Search over biaxial strain in the (001) plane for the strain normal to the plane of W2Mo2Te7Se (Pm)

The question was at which biaxial strain in the (001) plane the strain normal to the plane of W2Mo2Te7Se (Pm) reached -1.233 %, within 0.300 %. It was answered with PBE+D3(BJ) calculations in the unnamed plane-wave code. Runs were available for -2, -1, +1 and +2 %, and only for these.

The run at -1 % came first and yielded 1.566 %. +1 % was run next and gave -1.327 %. It lay on the side indicated by physics, since a crystal that is stretched in a plane usually gets thinner across it and the value so far had been too high. The search ended here, since the result was within the tolerance. Interpolation between the runs put exactly -1.233 % at about +0.94 %.